Using PBEsol in the unnamed code, we calculate the electron–phonon coupling constant of 11 crystals of space group R-3m that contain carbon one by one until one comes within 0.01 of 0.55.

Here is the Drude plasma energy of each candidate, taken from earlier calculations.

```
candidate  Drude plasma energy (eV)
Sc2C                            2.3
HfNbC2                          5.7
Ti3C2                           3.2
TiVC2                           4.8
TiTaC2                          6.2
ZrTaC2                          6.1
Hf2BC                           5.7
TaAlC2                          5.0
HfTaC2                          6.3
Zr3C2                           3.0
Ti2AsC                          4.4
```

In earlier results for crystals of space group R-3m that contain carbon, the crystals with a larger electron–phonon coupling constant were mostly the ones with a higher Drude plasma energy, so we use the Drude plasma energy to guide the search. Our first calculation is for TaAlC2. The result is 0.44. That is too low. The next candidate, HfNbC2, has a higher Drude plasma energy (5.7 eV) and gives 0.55. This one is close enough to 0.55: HfNbC2 gives 0.55. That makes two runs altogether.